We search for the biaxial strain in the (110) plane at which the strain normal to the plane of TiCrN2 (P4/mmm) reaches 0.98 % within 0.10 %, computing each run with PBEsol in Quantum ESPRESSO. We restrict the calculations to the settings -2.4, -1.2, +1.2 and +2.4 %, since the setup admits no others.

We begin with a run at +1.2 %. It gives -0.51 %. So far the value is too low. We know that a crystal that is stretched in a plane usually gets thinner across it. The next run therefore uses -2.4 % and returns 1.03 %. This lies within the tolerance, and the search ends after two runs. We interpolate between the runs and find 0.98 % at about -2.28 %.